Search among crystals that contain vanadium for a target formation energy

This search looked among 10 crystals that contain vanadium for one with a formation energy of -0.8771 eV/atom, within 0.0500 eV/atom. Candidates were calculated one after another using PET-MAD-S 1.6 in UPET. Values of the mean nearest-neighbour distance were available from earlier calculations for all candidates. They are collected in the table below.

| candidate | structure | mean nearest-neighbour distance (Å) |
|---|---|---|
| Ti2VC3 | I4/mmm | 2.11 |
| V2W5N7 | Amm2 | 2.14 |
| VPdPt | Pmmm | 2.67 |
| Zr2HfV2N5 | R-3m | 2.17 |
| TiVZn6 | P4/mmm | 2.68 |
| Ti3Nb2V2N7 | R3m | 2.10 |
| VGe2B | P3m1 | 2.20 |
| Ti3V2CN4 | R3m | 2.08 |
| Ti3VSi4 | Pm | 2.45 |
| VWMoSi6 | Fmm2 | 2.56 |

The choice of the next candidate was guided by earlier results for crystals that contain vanadium: in these, a larger mean nearest-neighbour distance was mostly found together with a higher formation energy.

1. The first calculation, for V2W5N7, gave a formation energy of -0.5507 eV/atom.
2. Since the value was too high, Ti3V2CN4 was calculated next, as its mean nearest-neighbour distance of 2.08 Å was smaller. The result was -1.5348 eV/atom.
3. From the last two results, a straight line pointed to a mean nearest-neighbour distance of about 2.12 Å. The remaining crystal closest to this was Ti2VC3, with 2.11 Å. Its result was -0.8927 eV/atom.

This crystal met the target of -0.8771 eV/atom and was therefore the one sought.